# Worked example: which pressure yields the wanted minimum direct gap for BP (zinc blende)

Problem: at which pressure does the minimum direct gap of BP (zinc blende) reach 3.481 eV, within 0.005 eV? We answer this with calculations using PBEsol in VASP. Only the settings 0, 3, 6 and 12 GPa are available for the calculations.

At 3 GPa, the calculation gives 3.400 eV.

This is too low. One run alone does not tell us which way to go, so we try 6 GPa. It gives 3.427 eV.

A straight line through the last two runs reaches the target at about 12.0 GPa. The nearest available setting is 12 GPa. It gives 3.478 eV.

The result agrees with the target 3.481 eV within the tolerance. We stop after three runs.